# A screen of crystals that contain iron for a chosen orbital moment of the most magnetic element

Among 15 crystals that contain iron, we look for one whose orbital moment of the most magnetic element comes to 0.0736 μB, with a tolerance of 0.0010 μB. We compute the orbital moment of the most magnetic element candidate by candidate, using PBEsol in GPAW.

The following table shows the maximum atomic spin moment of the candidates, which earlier calculations provide.

| candidate | max. spin moment of an atom (μB) |
|---|---|
| Fe6SiPb (R-3m) | 2.447 |
| NbFe3 (Cu3Au type) | 1.041 |
| FeCoPdPt (Pmmm) | 2.962 |
| AlFe3 (Fm-3m) | 2.335 |
| Ga2Fe4Co (R-3m) | 2.185 |
| Fe3Ge (P6_3/mmc) | 2.079 |
| InFe6Si (R-3m) | 2.412 |
| Al2Fe4Co (R-3m) | 2.055 |
| TaNbFe6 (P4/mmm) | 1.055 |
| GaFe3Co4 (P4/mmm) | 2.771 |
| GaFe3 (P6_3/mmc) | 2.109 |
| Mn2Fe3Co (P-3m1) | 2.103 |
| Fe6SiSn (R-3m) | 2.484 |
| YFe2Ge2 (I4/mmm) | 0.775 |
| Fe2CoNi (I4/mmm) | 2.515 |

Earlier results for crystals that contain iron show that those with a larger maximum atomic spin moment mostly have a higher orbital moment of the most magnetic element. I use this to guide the choice. We start with Fe6SiSn, whose orbital moment of the most magnetic element comes out at 0.0440 μB. The value falls short of the target. We therefore try FeCoPdPt, which has a larger maximum atomic spin moment of 2.962 μB, and obtain 0.0825 μB. A linear estimate from the last two results points to a maximum atomic spin moment of about 2.852 μB. GaFe3Co4 comes closest among those left, with 2.771 μB, and gives 0.0676 μB. The search toward the target of 0.0736 μB ends without a match. Based on the results and the rule I follow, the maximum atomic spin moment should lie between 2.771 μB and 2.962 μB, but none of the candidates I have not yet tried falls there. The closest value belongs to GaFe3Co4: 0.0676 μB.